The question is at which pressure the lattice parameter c of AlBN2 (Amm2) comes to 14.962 Å, within 0.003 Å. It was answered by calculations with PBE+D3(BJ) using VASP 6.6.1. Calculations can be performed only at the following settings: 0, 2, 4 and 6 GPa.

At 4 GPa, the first calculation yielded 14.945 Å. The result up to this point was too low. This, together with the fact that pressure usually shortens the lattice parameters, led to 2 GPa being calculated next, and 14.964 Å was obtained. The value agrees with the target of 14.962 Å within the tolerance, and the search was therefore stopped after two runs. Exactly 14.962 Å would be obtained at about 2.21 GPa, according to interpolation between the runs.